Using MACE-MPA-0 in MACE, I searched for the biaxial strain in the (001) plane at which HfTi2IrSi4 (Pm) has a strain normal to the plane of 4.257 %, within 0.400 %. Calculations are possible at -3, -1.5, +1.5 and +3 % only, and at no other setting.

A first calculation at +1.5 % gives −1.912 %. The current value is too low. From physics, a crystal that is stretched in a plane usually gets thinner across it. The next setting is therefore −1.5 %, and there the value is 2.075 %. Drawing a straight line through the last two points puts the target at about −3.1 %. At −3 %, the closest available setting, the result is 4.429 %. The result meets the target of 4.257 % within the tolerance, so the search ends after three runs.